How to pick, from crystals that contain tungsten, a crystal with a given maximum zone-centre phonon frequency without LO shift

This search asks which of 11 crystals that contain tungsten reaches a maximum zone-centre phonon frequency without LO shift of 428.6 cm⁻¹, with a tolerance of 20.0 cm⁻¹. The calculations use MACE-MPA-0 in MACE and treat the candidates one by one. The mean nearest-neighbour distance of each candidate is already known from earlier calculations, and the table below lists it.

| candidate | mean nearest-neighbour distance (Å) |
|---|---|
| Ta7W (Im-3m) | 2.8553 |
| CrCuWS4 (P2/m) | 2.2976 |
| HfNbWC3 (P3m1) | 2.2275 |
| Al5PtW2 (P4/mmm) | 2.7117 |
| HfWCN (P3m1) | 2.1979 |
| ZrTiW2N2 (Amm2) | 2.0953 |
| ZrWGe2O8 (Cmm2) | 1.9538 |
| HfWO5 (C2) | 1.9220 |
| NaCrWS4 (P2/m) | 2.4684 |
| Ta3WN4 (Imm2) | 2.1927 |
| WMo5C6 (Amm2) | 2.1889 |

For crystals that contain tungsten, earlier results suggest that a larger mean nearest-neighbour distance usually goes together with a lower maximum zone-centre phonon frequency without LO shift. This gives us a useful hint about which candidate to try next. The first candidate is HfNbWC3, and the calculation gives a maximum zone-centre phonon frequency without LO shift of 607.1 cm⁻¹. This is too high, so we next try a crystal with a larger mean nearest-neighbour distance: NaCrWS4, whose mean nearest-neighbour distance is 2.4684 Å. It gives 349.2 cm⁻¹. A linear estimate from the last two results gives a mean nearest-neighbour distance of about 2.3942 Å. The closest remaining candidate is CrCuWS4, at 2.2976 Å. The result is 414.2 cm⁻¹. Since this result falls within the tolerance, we have found the crystal that matches 428.6 cm⁻¹, after three runs.